For Na5LiSe6 (P-62m), we seek the pressure giving a lattice parameter a of 7.3423 Å, with a tolerance of 0.0200 Å, from LDA calculations carried out in SIESTA. Calculations are available only at 0, 1.5, 3, 4.5 and 6 GPa.

A first run at 0 GPa returns 7.6884 Å. The value so far is too high. Since pressure usually shortens the lattice parameters, the next run used 1.5 GPa, which gave 7.5564 Å. A straight line through the two most recent points meets the target near 3.9 GPa. The run at 4.5 GPa, the nearest possible setting, yields 7.3444 Å. This value falls within the tolerance, and no further runs are needed.